Among 11 crystals of two elements, one with a volume per atom of 14.67 Å³, within 0.50 Å³, is sought. Calculations with PBE in VASP 6.6.1 are run one candidate at a time. The candidates and their known mean atomic masses are listed below.

| candidate | structure | mean atomic mass (u) |
|---|---|---|
| Ga2Tl | P6_3/mmc | 114.6 |
| RuSi4 | Cmmm | 42.7 |
| EuSe2 | fluorite | 103.3 |
| Ge3Sn2 | P4mm | 91.1 |
| OsBr2 | P6_3/mmc | 116.7 |
| CdGe3 | Cu3Au type | 82.6 |
| NaCl | wurtzite | 29.2 |
| P2C3 | R32 | 19.6 |
| MgO | P4_132 | 20.2 |
| Zr3S2 | R32 | 67.6 |
| HfSi7 | P-43m | 46.9 |

For crystals of two elements, earlier results link the mean atomic mass and the volume per atom. A higher mean atomic mass mostly means a larger volume per atom. The choice of candidates follows this rule.

The search begins with NaCl. Its volume per atom is 27.97 Å³. The result is above the target. The next choice is P2C3, with a lower mean atomic mass of 19.6 u. It gives 9.70 Å³. A straight line through the last two points suggests a mean atomic mass of about 22.2 u. The candidate left that comes nearest is MgO, with 20.2 u. It gives 19.55 Å³. The search ends without a match. From the results so far and the search rule, the wanted crystal should have a mean atomic mass between 19.6 u and 20.2 u. No untried candidate lies in that range. The closest result was that of MgO, at 19.55 Å³.